## Finding the share of Ba replaced by Pb at which BaSe (rock salt) reaches a given lattice parameter a

To find the share of Ba replaced by Pb that gives BaSe (rock salt) a lattice parameter a of 6.104 Å within 0.020 Å, I ran PET-OMAD-S calculations in UPET. The available settings for runs are 0, 25, 50, 75 and 100 %, and no others.

Starting at 50 % gives 6.353 Å. Too high. One point does not tell which way to move, so the next run is at 25 % and gives 6.460 Å.

That moved away from the target. Going to the other side, at 75 %, gives 6.235 Å. The value moved toward the target but did not reach it. At 100 %, further along, it is 6.104 Å. That is close enough to 6.104 Å, so no further runs are needed.

Here are the runs, in the order in which they were made:

```
share replaced (%)  a (Å)
50                  6.353
25                  6.460
75                  6.235
100                 6.104
```